The transverse strain of MgSnAs2 (R3m) as a function of strain along [11-20] under uniaxial stress

We searched for the strain along [11-20] under uniaxial stress that brought the transverse strain of MgSnAs2 (R3m) to −0.49 %, to within 0.05 %, using PBE calculations in SIESTA. Only a fixed set of settings was available for the simulations: -1.5, -0.75, +0.75 and +1.5 %.

At +0.75 %, the starting point, the result was −0.25 %. The value so far was too high. Since a crystal that is stretched in one direction usually shrinks across it, the next run used +1.5 %, which gave −0.50 %. This result fell within the tolerance, so no further runs were needed. In all, the search took two runs.